Electron affinity of BN (wurtzite) as a function of thickness of a film with (10-10) faces

The runs below seek the thickness of a film with (10-10) faces at which BN (wurtzite) has an electron affinity of 2.697 eV, within 0.002 eV. All of them were carried out with WC in Quantum ESPRESSO. The calculations start from crystal structures that had previously been relaxed with PBEsol. Because runs are possible only at 6.6, 8.8, 11 and 13.2 Å, any setting outside this list lies beyond what the data set can address.

A first calculation at 6.6 Å returns 1.257 eV.

The search began at one end of the settings, where the result turned out too low. Only one direction was left open after that, and the following run, at 11 Å, gave 2.691 eV.

The last step went in the right direction but not far enough, so the next run is made further on, at 13.2 Å, and gives 2.696 eV.

That result lies close enough to the target of 2.697 eV, and no further runs were needed.